The band gap of InN (wurtzite) is to be brought to 1.24 eV, within 0.20 eV, by choosing the share of In replaced by Al. Each run is a PBEsol calculation in Quantum ESPRESSO. The runs are restricted to 0, 25, 50, 87.5 and 100 %, and no other settings are available.

The first run, at 25 %, gives 0.59 eV. This is too low, and one run does not show which way to go, so a second run is made at 0 %. It gives 0.00 eV. A straight line through the two latest results meets the target near 53 %, so the next run is at 50 %: 1.35 eV. This is within the tolerance of the target, so the search ends here.